Looking for the pressure that puts the maximum zone-centre phonon frequency without LO shift of ZrRu3C (Pm-3m) at 564.3 cm⁻¹ to within 1.0 cm⁻¹, using PBEsol calculations in Quantum ESPRESSO 7.5. The available settings are limited to 0, 2, 4 and 6 GPa, and the answer must be sought among these.

At 0 GPa the first run comes out at 545.6 cm⁻¹. First run was at the edge of the available settings, and the value fell short. That leaves only settings on one side to try. Running 2 GPa next: 555.0 cm⁻¹. Going by a linear estimate, about 4.0 GPa. The nearest setting is 4 GPa, giving 564.0 cm⁻¹. This falls within the tolerance of the target, and the search ends after three runs.